Among 11 crystals of two elements, which one has a density of 7.58 g/cm³, within 0.40 g/cm³? To answer this, we calculate the density with SevenNet-0 in SevenNet, one candidate after another.

The mean atomic mass requires no new calculation. The table shows it for every candidate.

\begin{tabular}{lrr}
\hline
candidate & structure & mean atomic mass (u) \\
\hline
CaPd & CsCl type & 73.2 \\
ScAu2 & I4/mmm & 146.3 \\
Na2Zn & I4/mcm & 37.1 \\
Si3Ge & Pmn2\_1 & 39.2 \\
In3Ag & I4/mmm & 113.1 \\
Ti5S8 & C2/m & 38.1 \\
CuRu & WC type & 82.3 \\
ZnAl3 & P6\_3/mmc & 36.6 \\
VSi2 & P6\_222 & 35.7 \\
FeF2 & P4\_2/mnm & 31.3 \\
WB2 & P6\_3/mmc & 68.5 \\
\hline
\end{tabular}

Among crystals of two elements, a higher mean atomic mass mostly goes with a higher density. We use this to guide the search.

The starting candidate is Si3Ge. The value obtained is 3.06 g/cm³.

The value is too low. A higher mean atomic mass is called for, so CaPd comes next (73.2 u). The result is 5.51 g/cm³.

A straight line through the last two results puts the target at a mean atomic mass of about 101.9 u. Of the remaining candidates, In3Ag comes nearest, at 113.1 u. It gives 7.64 g/cm³.

This crystal meets the requirement, and the search ends.